How we set the mean nearest-neighbour distance of Cd4Te2SeS (Pmm2) by changing the share of Cd replaced by Zn

The question was at which share of Cd replaced by Zn the mean nearest-neighbour distance of Cd4Te2SeS (Pmm2) would reach 2.5640 Å, within 0.0100 Å, and we answered it with PBE calculations in VASP. Only the settings 0, 25, 50, 75 and 100 % are admissible for the calculations.

At 0 %, the starting point, the calculation gave 2.6894 Å. That first run, at the outermost setting, gave a value that was too high. Nothing lay past it, so we went the other way to 25 %, and the result was 2.6023 Å. Since the last step had not gone far enough, we went on past it to 50 %. That gave 2.5578 Å. This result was close enough to the target of 2.5640 Å, and the search ended after three runs.